**K2WO4 (C2/m): minimum direct gap against biaxial strain in the (001) plane**

For K2WO4 (C2/m), the minimum direct gap is to be brought to 4.812 eV within 0.005 eV by choosing the biaxial strain in the (001) plane. Runs use PBEsol in SIESTA. The choice is restricted to -0.8, 0, +0.8 and +1.6 %.

The search begins at 0 %, which gives 4.848 eV.

That is too high, and one run does not show which way to go. A second run at −0.8 % gives 4.883 eV.

A straight line through the last two runs reaches the target at about +0.82 %. The nearest available setting, +0.8 %, gives 4.814 eV.

This is close enough, and the search ends.